InAs (rock salt): setting the Young's modulus by changing the share of In replaced by Ga

For InAs (rock salt), the share of In replaced by Ga is changed until the Young's modulus is 77.1 GPa, within 1.0 GPa. All runs are done with MACE-MPA-0 in MACE. Only the values 0, 25, 50, 75 and 100 % can be sampled in the calculations.

We start at 75 %. The result is 83.8 GPa.

The value is too high. A second run, at 50 %, is needed to see which way to go. It gives 77.8 GPa.

The result is within the tolerance, so the search stops. In total we made two runs.